To find where the density of HfMoN2 (P-6m2) comes to 11.37 g/cm³, within 0.03 g/cm³, we vary the biaxial strain in the (0001) plane and calculate each setting with PBE in GPAW 26.7.0. Each candidate setting must come from this list: -2, -1, 0, +1 and +2 %.

The first run, at 0 %, gives 11.51 g/cm³. The current value is too high. It is known that stretching a crystal usually lowers its density, so the search shifts to +1 % and finds 11.38 g/cm³. This result lies close enough to the target of 11.37 g/cm³, and the search ends after two runs.